# Finding the pressure that gives Ga4In4Se7S (P3m1) a chosen volume per atom

The pressure is varied until the volume per atom of Ga4In4Se7S (P3m1), calculated with PBE+D3(BJ) in GPAW, lies within 0.200 Å³ of 24.791 Å³. The choice is limited to 0, 2, 4 and 8 GPa, since runs are possible only there.

The search starts at 0 GPa, which gives 26.311 Å³. The value so far is too high. Since pressure lowers the volume per atom, the next setting is 2 GPa, which gives 24.861 Å³. The result is within the tolerance, and no further run is needed.